**The share of Si replaced by Al that brings Si2GeSn (P-4m2) to the wanted lattice parameter c**

The task is to find the share of Si replaced by Al at which Si2GeSn (P-4m2) has a lattice parameter c of 5.934 Å, within 0.004 Å. I use MACE-MPA-0 calculations in MACE 0.3.16 for it. The available runs cover 0, 6.25, 12.5 and 25 %, with nothing in between.

At 25 %, the first run comes out at 5.986 Å.
The first run was made at an extreme of the available settings, and the value obtained was too high. Only the settings on one side therefore remain, and 12.5 % is taken next. It gives 5.933 Å.
That result is close enough to 5.934 Å, and the search ends after two runs.